This search looks for the pressure that gives H4C8N (P-1) a change in volume per atom of −7.4 %, within 0.4 %. Each run is a calculation with HSE06+D3 in VASP. The calculations could be run only at 0.5, 1, 1.5 and 2 GPa.

The first run, at 1.5 GPa, gives −9.7 %. The result lies below the target. A second run, at 0.5 GPa, is needed to find the direction. It yields −4.2 %. The last two runs define a straight line. It hits the target at roughly 1.08 GPa. At 1 GPa, the nearest setting, the value is −7.3 %. The value falls within the tolerance. With three runs, the search is complete.

For reference, the following table collects each run from the text in its original order.

```
pressure (GPa)  change in volume (%)
1.5                             −9.7
0.5                             −4.2
1                               −7.3
```